I tried to determine the biaxial strain in the (0001) plane at which W4Se5S3 (P3m1) reaches a strain normal to the plane of 0.281 %, allowing a deviation of 0.060 %. All runs were done with GFN1-xTB in tblite. I could only run the calculations at -2, -1, +1 and +2 %.

At +1 %, where I began, the value came out as -0.262 %. Because a crystal that is stretched in a plane usually gets thinner across it, and my value was too low, I tried -1 % next and obtained 0.312 %. The result is within the tolerance, which ended the search after two runs.